Calculations with PET-OMAD-S+D3(BJ) in UPET 0.3.1 serve to find the pressure that brings the mean nearest-neighbour distance of TaAsO4 (Cmmm) to 1.987 Å, to within 0.001 Å. Calculations are available only at 0, 1.5, 3 and 4.5 GPa, so the answer must be chosen from these settings.

Starting at 0 GPa gives 1.996 Å.

The value so far is too high. Since pressure usually brings the atoms closer together, the next run uses 3 GPa, which gives 1.990 Å.

A linear estimate from the last two results puts the target at about 4.5 GPa, so the run is made at 4.5 GPa, the closest setting available, and gives 1.987 Å.

The result is within the tolerance, which ends the search after three runs.

For reference, the runs described above are listed below in the order of execution.

```
pressure (GPa)  mean nearest-neighbour distance (Å)
0                                             1.996
3                                             1.990
4.5                                           1.987
```